Which of 8 crystals that contain iridium has a formation energy of −0.9703 eV/atom, to within 0.0100 eV/atom? We calculate the formation energy for one candidate at a time, using SCAN+rVV10 in VASP 6.6.1.

The mean atomic mass is already known for every candidate and is listed in the table below.

| candidate | mean atomic mass (u) |
|---|---|
| TiIrSi (P-62m) | 89 |
| TaIrGe (half-Heusler) | 149 |
| IrRuO4 (Cmmm) | 60 |
| Rh2Ir (Immm) | 133 |
| IrO2 (rutile) | 75 |
| Al2Ir (antifluorite) | 82 |
| Ti5Ir3 (P4/mmm) | 102 |
| NbAl5Ir2 (I4/mmm) | 77 |

To guide the choice, we use what earlier results for crystals that contain iridium show, namely that a higher mean atomic mass usually comes with a higher formation energy.

The search opens with Al2Ir, whose formation energy is −0.8915 eV/atom. We are above the target and therefore move to a lower mean atomic mass. For IrO2, at 75 u, we find −0.9645 eV/atom. With this result the search ends, since the crystal matches the target of −0.9703 eV/atom.